To find which of 11 films with (100) faces has a density of states near the Fermi level of 0.442 states/eV per atom, within 0.040 states/eV per atom, we run PBEsol calculations in the unnamed plane-wave code on one candidate at a time. The table below lists the mean nearest-neighbour distance of every candidate, taken from earlier calculations.

| candidate | crystal structure | film | mean nearest-neighbour distance (Å) |
|---|---|---|---|
| LaMg2Zn2(100) | – | 9 Å, La at the surface | 2.7165 |
| Ta5NbV(100) | – | 10 Å, V at the surface | 2.6991 |
| Nb8Sn(100) | I4/mmm | 9.8 Å | 2.7189 |
| LaYMg4Zn4(100) | – | 9 Å, Y at the surface | 2.7022 |
| ThPt2B2C(100) | I4/mmm | 7.6 Å | 1.9024 |
| HfTa5Nb(100) | – | 10 Å, Hf at the surface | 2.7834 |
| Al4CoNiRu2(100) | I4/mmm | 6.2 Å | 2.4787 |
| LaCeMg4Zn4(100) | – | 9 Å, Ce at the surface | 2.7108 |
| ZrTa5Nb(100) | – | 10 Å, Zr at the surface | 2.7809 |
| RuB2(100) | – | 10 Å, Ru at the surface | 1.8960 |
| Ca2CuCl2O2(100) | I4/mmm | 7.6 Å | 2.2582 |

Earlier results show a rule for films with (100) faces: if the mean nearest-neighbour distance is larger, the density of states near the Fermi level is mostly higher too. The choice follows this rule.

We start with RuB2(100). Its density of states near the Fermi level comes out as 0.282 states/eV per atom. Too low. We pick a crystal with a larger mean nearest-neighbour distance, Ca2CuCl2O2(100) (2.2582 Å), and get 0.369 states/eV per atom. A linear estimate from the last two results points to a mean nearest-neighbour distance near 2.5621 Å. The closest remaining candidate is Al4CoNiRu2(100), at 2.4787 Å, which gives 0.843 states/eV per atom. The search ends here without a match. From the results so far and the search rule, the crystal we want should have a mean nearest-neighbour distance between 2.2582 Å and 2.4787 Å, but none of the untried candidates falls in that range. The closest result was that of Ca2CuCl2O2(100), at 0.369 states/eV per atom.